We want to find the biaxial strain in the (0001) plane that brings the mean nearest-neighbour distance of Zn2SeS (P3m1) to 2.3831 Å, within 0.0010 Å. The mean nearest-neighbour distance is calculated with PBE, using VASP 6.6.1. The available settings are limited to -1, 0, +1 and +2 %, and no runs are possible between or beyond them.

Starting at 0 %, the calculation gives 2.3916 Å. So far the result is too high. It is known that stretching a crystal usually moves its atoms apart, and this points to -1 % as the next setting. That run gives 2.3825 Å.

The value falls within the tolerance of the target, which completes the search in two runs. If one interpolates between the runs, the 2.3831 Å mark would be hit at roughly -0.93 %.